**Selection from crystals that contain oxygen by volume per atom**

Which of 10 crystals that contain oxygen has a volume per atom of 10.9 Å³, within 0.2 Å³? The volume per atom is calculated with PBE+U in VASP, one candidate at a time. Each candidate is listed below with its mean atomic mass, which is already known.

```
candidate             mean atomic mass (u)
NaFeGe3O8 (P-1)                       32.7
Mg2Nb2Co2O9 (P-3c1)                   33.1
Ga2Co2Bi2O9 (Pbam)                    54.6
Ca2EuGe3O9 (P-1)                      39.6
ZnNi6O8 (P-1)                         36.4
Zn3Fe4Co5O16 (P-4m2)                  34.6
Cs6Co2O5 (P4_2/mnm)                   76.6
VCu2SiO5 (P2_1)                       31.8
CaCr2O4 (Pnma)                        29.7
BaNi2Si2O8 (P-3m1)                    33.8
```

As a guide, earlier data on crystals that contain oxygen show that the volume per atom is mostly larger for those whose mean atomic mass is higher. The search starts with Cs6Co2O5, which gives 26.3 Å³. The result is too high. The next candidate, CaCr2O4, has a lower mean atomic mass (29.7 u) and gives 10.7 Å³. The result agrees with the target of 10.9 Å³ within the tolerance. The search ends with this crystal.